Searching single layers for a given electron affinity

Which of 13 single layers has an electron affinity of 4.254 eV, within 0.050 eV? The electron affinity is calculated for one candidate at a time, with HSE06@PBE in GPAW. Structural relaxation was done beforehand, with PBE+D3(BJ).

For each candidate, the band gap is already available from earlier calculations.

```
candidate  band gap (eV)
BiSbS2I2            2.44
CaBiS2F             1.15
ZrBrN               3.14
SiP                 2.57
MgZnCl4             6.06
Bi5SbTe9            1.42
GeS2                2.55
Hf2Se3S             1.40
GaAgBr4             2.62
SnSe2               1.37
Zr2HfSe6            1.22
ZrSeS               1.51
Zr2HfS6             2.08
```

The choice here is guided by earlier results for single layers: a larger band gap mostly comes with a smaller electron affinity.

For ZrSeS, the first candidate, the calculated electron affinity is 4.737 eV.

The result lies above the target. The next candidate therefore has a larger band gap: GeS2, at 2.55 eV, which gives 3.766 eV.

Next comes Zr2HfS6, whose band gap of 2.08 eV is closest to the linear estimate of 2.03 eV. Its result is 4.837 eV.

A linear estimate based on the last two results points to a band gap of about 2.34 eV, and BiSbS2I2, the nearest remaining candidate at 2.44 eV, yields 4.240 eV.

The result is close enough to 4.254 eV, so this crystal is the one the search was looking for.